The question was at which thickness of a film with (11-20) faces the ionisation energy of CdS (NiAs type) reached 6.43 eV, within 0.02 eV. I answered it with calculations using vdW-DF-cx in VASP 6.6.1. The geometries came from an earlier relaxation with PBE. The set of settings open to calculation was 3.8, 7.6, 11.5 and 15.3 Å, and nothing else.

Starting at 7.6 Å, I got 6.33 eV.

Too low, and one point was not enough to know the direction. A second run at 3.8 Å gave 6.42 eV. That matched the target of 6.43 eV within the tolerance, so I stopped.